Matching a required minimum direct gap across crystals that contain sulfur

Among 11 crystals that contain sulfur, the crystal with a minimum direct gap of 2.722 eV, within 0.200 eV, was searched for by calculating candidates individually with mTASK in VASP 6.6.1. The geometries were taken from earlier relaxations performed with PBEsol.

The candidates and their known mean atomic masses are listed in the table below.

| candidate | structure | mean atomic mass (u) |
|---|---|---|
| K6SeS2 | I4/mmm | 41.96 |
| PbS | rock salt | 119.63 |
| ZnAg2SiS4 | I-4 | 54.68 |
| Li2ZnSiS4 | I-4 | 29.45 |
| ZnAu2SiS4 | I-4 | 76.96 |
| ZnS | P6_3/mmc | 48.72 |
| LaNbS4 | C2/c | 60.01 |
| BaS3 | P-42_1m | 58.38 |
| Na6SeS2 | I4/mmm | 31.23 |
| Li6SeS2 | I4/mmm | 20.53 |
| ZnCu2SiS4 | I-4 | 43.60 |

Among crystals that contain sulfur, earlier results show that a higher mean atomic mass generally goes with a smaller minimum direct gap. This trend guided the choice of candidates.

ZnCu2SiS4 was calculated first, with a minimum direct gap of 2.933 eV. Since the value was too high, ZnS was calculated next, its mean atomic mass of 48.72 u being higher. The result was 2.589 eV. As the value lies within the tolerance, this is the crystal sought, found after two runs.